# Search over strain along [100] under uniaxial stress for a target density in Bi3Sb (Cm)

This search fixes the strain along [100] under uniaxial stress for which Bi3Sb (Cm) reaches a density of 8.338 g/cm³, give or take 0.005 g/cm³. Calculations: optB88-vdW, CP2K 2026.2. We can run the calculations only at 0, +0.75, +1.5 and +2.25 %.

We start at +2.25 % and get 8.265 g/cm³. So far the value is too low, and stretching a crystal usually lowers its density. This points to +0.75 % as the next setting. It gives 8.336 g/cm³. This is within the tolerance, so the search stops here.